This search targets a minimum direct gap of 0.334 eV (within 0.010 eV) for PtS (P4_2/mmc), varying the biaxial strain in the (001) plane. All runs use PBEsol in VASP. Runs can be performed at -4.5, -3, -1.5 and 0 %, but not at any intermediate setting.

At 0 %, the first result is 0.456 eV.

The first run used an end setting of the range and gave a value that is too high, so only settings on one side remain. We therefore continue with -3 %, which gives 0.331 eV. This is within the tolerance, so the search ends here after two runs.